This search covers 11 films that contain aluminium. The target ionisation energy is 4.093 eV, with a tolerance of 0.100 eV. One candidate at a time is calculated with optB88-vdW, using CP2K. The structures used here were not relaxed with the same method. Their relaxation had been done with PBEsol.

We already have the band gap of each candidate from earlier calculations. The values are as follows.

| candidate | crystal structure | film | band gap (eV) |
|---|---|---|---|
| Al3Ga2B5N10(11-20) | – | 7 Å, Ga at the surface | 2.007 |
| Al3GaIn2N6(10-10) | – | 9 Å, In at the surface | 1.190 |
| TaAlSeO3(001) | – | 10 Å, Se at the surface | 1.233 |
| TaAlO4(001) | – | 10 Å, O at the surface | 3.080 |
| Al2Si2O7(001) | C2/c | 4.4 Å | 3.838 |
| AlBN2(11-20) | – | 7 Å, Al at the surface | 2.450 |
| Al2SbAs(11-20) | R3m | 8.4 Å | 0.985 |
| Sc2Al3B5N10(11-20) | – | 7 Å, Sc at the surface | 1.914 |
| AlInO3(10-10) | P6_3/mmc | 11.3 Å | 1.327 |
| Sc2AlIn2N5(010) | Imm2 | 6.8 Å | 0.988 |
| ScAlN2(11-20) | R-3m | 9.1 Å | 0.967 |

For films that contain aluminium, earlier results link band gap and ionisation energy. When the band gap is larger, the ionisation energy is mostly higher as well. This guides the search.

1. The first crystal tried is Al3GaIn2N6(10-10). The result is 5.414 eV.
2. The result is too high. The search moves to a smaller band gap. The next candidate is ScAlN2(11-20), at 0.967 eV. It yields 4.079 eV.

This is within the tolerance of the target. This crystal is the one we were looking for.